## Search among crystals of space group I4/mmm for a target elastic constant C13

Among 11 crystals of space group I4/mmm, I searched for one whose elastic constant C13 equals 98.68 GPa to within 6.00 GPa, using SevenNet-0 calculations in SevenNet 0.13.0, one candidate at a time.

For reference, the candidates and their formation energy, known from earlier calculations, are:

```
candidate,formation energy (eV/atom)
Sc2SO2,-2.9363
Sc2TeO2,-2.7874
Nb2Au3,-0.1579
Sc2SeO2,-2.9172
NiCu2Ag,0.1403
CsRb3H2Br2,-0.9626
Fe2NiPt,-0.1145
Co2PdSi6,-0.4207
Hf4CN2,-1.3609
Nb2W2C3,-0.2767
CaZn2O3,-1.8411
```

In earlier results for crystals of space group I4/mmm, the ones whose formation energy is higher mostly have an elastic constant C13 that is higher. This trend, which I apply only within crystals of space group I4/mmm, guided the choice.

For the first candidate, Nb2W2C3, the calculation gives 221.91 GPa.

The value is above the target. Moving to a lower formation energy, I calculated Sc2TeO2, whose formation energy is -2.7874 eV/atom, and found 34.20 GPa.

A linear estimate from the last two points gives a formation energy of about -1.9250 eV/atom, so I chose CaZn2O3, whose formation energy of -1.8411 eV/atom is the nearest among the remaining candidates. This gives 104.16 GPa.

With this result, the crystal meets the target value 98.68 GPa, and no further candidates were needed.